Target: a surface energy of 3.021 J/m² within 0.100 J/m², among 11 films with (10-10) faces. Each candidate was calculated individually with PET-MAD-S 1.6 using UPET. For each candidate, the mean nearest-neighbour distance is available from earlier calculations and is given in the following table.

```
candidate        crystal structure    film  mean nearest-neighbour distance (Å)
Hf2TiC3(10-10)               P-3m1   5.6 Å                                 2.07
AlN(10-10)                wurtzite  13.5 Å                                 1.85
Sc2GaN3(10-10)               P-3m1  10.8 Å                                 2.05
Al6Cu2Ru(10-10)              P-3m1   3.5 Å                                 2.41
AlAg(10-10)                   R-3m   4.2 Å                                 2.67
PdTe2(10-10)             CdI2 type  14.2 Å                                 2.68
BaCu(10-10)               P6_3/mmc   7.8 Å                                 2.78
MoGe(10-10)                 P6/mmm   6.2 Å                                 2.58
ZrTi(10-10)                  P-3m1   5.3 Å                                 2.78
ZrTaB2(10-10)                 R-3m   5.8 Å                                 2.11
Pd2Si(10-10)                 P-62m  22.4 Å                                 2.44
```

For films with (10-10) faces, earlier results indicate that the surface energy tends to be lower when the mean nearest-neighbour distance is larger. This was used to select the next candidate.

The first candidate is ZrTi(10-10), with a surface energy of 1.787 J/m².

To raise the result, a candidate with a smaller mean nearest-neighbour distance was selected: Al6Cu2Ru(10-10), with 2.41 Å. It gives 1.655 J/m².

Contrary to the expected trend, the result for Al6Cu2Ru(10-10) is further from the target. The mean nearest-neighbour distance is therefore not all that counts. Further candidates were calculated. Since the value falls short of the target, Sc2GaN3(10-10) was taken next because of its smaller mean nearest-neighbour distance of 2.05 Å. The result is 3.076 J/m².

This crystal meets the criterion, and the search stops here.